Picking from crystals that contain lead by formation energy

Which of these 10 crystals that contain lead reaches a formation energy of 0.49 eV/atom within 0.05 eV/atom? Running them in turn with rev-vdW-DF2 in CP2K 2026.2. Each candidate already has a calculated volume per atom. The values are below.

| candidate | volume per atom (Å³) |
|---|---|
| Ag2PbBiI (P3m1) | 32.35 |
| PbS (rock salt) | 27.39 |
| SnPbAs2 (R3m) | 35.25 |
| Si4Ge3Pb2C3 (P3m1) | 18.45 |
| ZnPb3Se3S (R3m) | 32.61 |
| Ag2PbSbI (P3m1) | 31.17 |
| Si3Ge2Pb3C4 (P3m1) | 18.13 |
| Ag2PbAsI (P3m1) | 28.70 |
| ZnPb2Te3 (I-4m2) | 41.14 |
| Ir3Pb (Cu3Au type) | 16.63 |

Earlier results on crystals that contain lead: as the volume per atom rises, the formation energy mostly falls. A larger volume per atom usually means a lower formation energy. This guides which candidate to try.

First calculation, PbS: -0.72 eV/atom. Too low a result points to a smaller volume per atom, and Ir3Pb, at 16.63 Å³, is calculated next, yielding 0.68 eV/atom. Linear estimate for volume per atom: 18.09 Å³. Si3Ge2Pb3C4 is closest among those left, with 18.13 Å³. Value 0.76 eV/atom. Si3Ge2Pb3C4 does not follow the rule. Other factors besides volume per atom matter. Going on. Over target, so larger volume per atom next. Candidate Si4Ge3Pb2C3, volume per atom 18.45 Å³. Result: 0.46 eV/atom. Result for Si4Ge3Pb2C3 is 0.46 eV/atom, close enough to 0.49 eV/atom. Search ends after four runs.